### Finding the share of Li replaced by Na that gives LiH2ClO (Cmcm) a chosen lattice parameter a

Our target is a lattice parameter a of 7.9360 Å for LiH2ClO (Cmcm), with a tolerance of 0.0200 Å. The setting we vary is the share of Li replaced by Na, and each run uses SevenNet-0 in SevenNet. In this workflow the setting can take the values 0, 25, 50, 75 and 100 % and nothing in between.

We start at 25 % and obtain 7.8327 Å. That falls short of the target. To learn which way to move, we run a second calculation at 0 % and obtain 7.7050 Å.

From a straight line through the last two points, the target should lie near 45 %. The nearest setting we can use is 50 %, and it gives 7.9225 Å. Since this is close enough to 7.9360 Å, within the tolerance, no further runs are needed. The search took three runs in total.